The question was which of 16 crystals that contain selenium had a density of 5.11 g/cm³, within 0.10 g/cm³. We calculated the density one candidate at a time, with rev-vdW-DF2 in CP2K.

This was the mean atomic mass we already knew for each candidate:

```
candidate   structure  mean atomic mass (u)
Ba2Bi2Se5       P-3m1                 120.8
Se7S               Cm                  73.1
SnPbSe2        P4/mmm                 121.0
Sc2Te2Se         R-3m                  84.8
Hf4Se7S          P3m1                 108.2
W3MoSe8          Pmm2                 106.6
WSe2        CdI2 type                 113.9
TaNb2MoSe8       Pmm2                  91.2
YSe         rock salt                  83.9
ReSnTe2Se2         Pm                 119.7
Hg6TeSe2S3       P3m1                 132.1
ScTaTe2Se2      P-6m2                 106.5
NbInSe2S2          Pm                  71.6
Mg3ZnSe4         R-3m                  56.8
InSe         P6_3/mmc                  96.9
TaSnSe4         P-6m2                 102.6
```

Earlier work on crystals that contain selenium had shown that a higher mean atomic mass mostly meant a higher density, so we chose accordingly.

We picked Ba2Bi2Se5 to start with, and it came out at 6.12 g/cm³. With the result above the target, we chose ScTaTe2Se2, which had a lower mean atomic mass at 106.5 u, and got 6.71 g/cm³. This time the rule of thumb failed. ScTaTe2Se2 took us further from the target, so the mean atomic mass was not all that counted. We kept going. Since the result was above the target, we moved to a lower mean atomic mass and took YSe (83.9 u), which gave 5.88 g/cm³. Going by a straight line through the two latest results, we wanted a mean atomic mass near 62.9 u. That pointed to Mg3ZnSe4, with 56.8 u, which gave 4.53 g/cm³. Joining the last two results with a straight line, we put the target at a mean atomic mass of roughly 68.4 u. We took NbInSe2S2, the closest one left at 71.6 u, and got 4.92 g/cm³. A straight line through the last two results put the target at a mean atomic mass of about 78.8 u. Of the crystals left, Se7S came nearest, with 73.1 u, and it gave 5.12 g/cm³. That matched the target of 5.11 g/cm³, and the search ended after six runs.